The search covers 11 crystals that contain oxygen. The target is a density of 4.670 g/cm³ with a tolerance of 0.200 g/cm³, and each candidate is calculated singly with PET-OMAD-S in UPET.

The mean atomic mass is already known for every candidate. The table below lists it.

| candidate | structure | mean atomic mass (u) |
|---|---|---|
| Mg2TiSnO6 | R3 | 31.1 |
| Hf2N2O | Cc | 80.2 |
| WGePbO6 | P2 | 62.2 |
| KTaO3 | Cmmm | 53.6 |
| TaNbAl2O8 | P2 | 38.0 |
| NaSbO3 | R-3 | 38.5 |
| Ta2O5 | I4/mmm | 63.1 |
| BaHfO2F2 | R3m | 64.3 |
| ZnSnO3 | R3c | 46.4 |
| Hf3SnO8 | P-43m | 65.2 |
| CuO | P4_2/mnm | 39.8 |

For crystals that contain oxygen, those with a higher mean atomic mass have mostly shown a higher density in earlier results. The choice of the next candidate follows this pattern.

1. For the first candidate, BaHfO2F2, the density is 7.466 g/cm³.
2. Too high a value calls for a lower mean atomic mass. The candidate CuO, with 39.8 u, is calculated next and gives 5.694 g/cm³.
3. The target lies below this value. The next crystal should have a lower mean atomic mass, and Mg2TiSnO6, at 31.1 u, is chosen. Its result is 4.792 g/cm³.

With this result the sought crystal is found. The search is complete.